Searching crystals that contain tantalum for a wanted formation energy

In this part we want to find which of 14 crystals that contain tantalum has a formation energy of -3.3129 eV/atom, within 0.1000 eV/atom. The formation energy is calculated for one candidate at a time with PBEsol in SIESTA.

For each candidate, the mean nearest-neighbour distance is known from previous calculations:

| candidate | mean nearest-neighbour distance (Å) |
|---|---|
| TaNbW2 (Pmmm) | 2.7738 |
| TaW6 (Fmmm) | 2.7304 |
| TaMoSi2 (R-3m) | 2.5022 |
| TaCr (Cmmm) | 2.5881 |
| TiTaRu2 (P4/mmm) | 2.6684 |
| Ta2AlCu (Pmmm) | 2.7435 |
| Na3TaNb2O9 (Cm) | 2.0434 |
| Li2MgTa2O7 (I4/mmm) | 2.0170 |
| LuTa2AlO8 (Immm) | 1.9603 |
| BaTa2PbO6 (P4/mmm) | 2.1965 |
| Ti7TaSiC3 (Cm) | 2.1263 |
| TaAl7CuW2 (Cm) | 2.6313 |
| TiTaAl4Ni2 (Pmm2) | 2.5426 |
| Li2TaNbS6 (P4/m) | 2.4708 |

Among crystals that contain tantalum, earlier results show that a higher formation energy is mostly found where the mean nearest-neighbour distance is larger. This guided our choice.

For Ti7TaSiC3, our first candidate, we get a formation energy of -0.4699 eV/atom. Since this is too high, the next candidate should have a smaller mean nearest-neighbour distance. We chose LuTa2AlO8 (1.9603 Å) and got -3.2557 eV/atom. So this is the crystal we were looking for.